## Finding the biaxial strain in the (001) plane at which AlGa3Sb3As (Amm2) reaches a set volume per atom

Question: which biaxial strain in the (001) plane gives AlGa3Sb3As (Amm2) a volume per atom of 29.12 Å³, within 0.06 Å³? It is answered by runs with PBE in VASP. Runs can be done only at -1.2, 0, +1.2 and +2.4 %.

Starting at 0 %, the result is 28.38 Å³. The value so far is too low. Since stretching a crystal usually gives it more volume, the next setting is +2.4 %, which gives 29.10 Å³. This is within the tolerance, so the search ends here.